We search for the biaxial strain in the (100) plane that brings the density of KTiSeO (Pmm2) to 3.182 g/cm³. The tolerance is 0.007 g/cm³. All runs use PBEsol in VASP 6.6.1. Runs are possible only at -1.5, -0.75, 0, +0.75 and +1.5 %.

The first run, at 0 %, gives 3.256 g/cm³.

The current value is too high. The next setting follows from physics, because stretching a crystal usually lowers its density. We choose +0.75 %. It yields 3.219 g/cm³.

A straight line through the two latest points suggests +1.50 %. Running at +1.5 %, as close as the settings allow, gives 3.182 g/cm³.

The result lies within the tolerance. No further runs are needed.